The share of S replaced by Te at which the lattice parameter b of MgCdS2 (Cm) reaches 4.550 Å within 0.030 Å is sought. It is determined by r2SCAN calculations with the unnamed code. The settings available for runs are limited to 0, 25, 50, 75 and 100 %.

Starting at 75 %, the result is 4.471 Å.

This is too low, and the direction is not yet known, so a second run is made at 100 %. It gives 4.612 Å.

No setting meets the target. The target of 4.550 Å lies between the results for the neighbouring settings 75 % and 100 %, but neither result is within the tolerance. The closest is 100 %, with 4.612 Å. A straight-line interpolation between the two reaches the target at about 89 %.